Problem: find the biaxial strain in the (0001) plane for which the calculated maximum zone-centre phonon frequency without LO shift of WMoTe2S2 (P-6m2) lies within 1.00 cm⁻¹ of 416.12 cm⁻¹. Method: rVV10, in VASP 6.6.1. Only the following settings are available for runs: -1.6, -0.8, 0, +0.8 and +1.6 %.

At 0 %, the starting point, the result is 406.69 cm⁻¹. We are below the target and do not yet know in which direction the value rises, so a second run is made at +0.8 %. It yields 401.30 cm⁻¹. Drawing a straight line through the last two results, we expect the target near -1.40 %. We run at -1.6 %, the closest setting available, and obtain 416.80 cm⁻¹. Since this is within the tolerance, the search is finished after three runs.